At what biaxial strain in the (100) plane does the volume per atom of Zn4CdSe5 (I-4m2) come to 22.971 Å³, within 0.040 Å³? To find out, calculations were run with PBEsol in VASP 6.6.1. Calculations are available only at the settings -3, -2, -1 and 0 %.

The initial run is made at 0 % and gives 23.489 Å³.

At this stage the value was too high. It is known that stretching a crystal usually gives it more volume. The search therefore turned to −2 %, and the result was 22.953 Å³.

The result falls within the tolerance, which ends the search after two runs.

Exactly 22.971 Å³ would correspond, by interpolation between the runs, to about −1.93 %.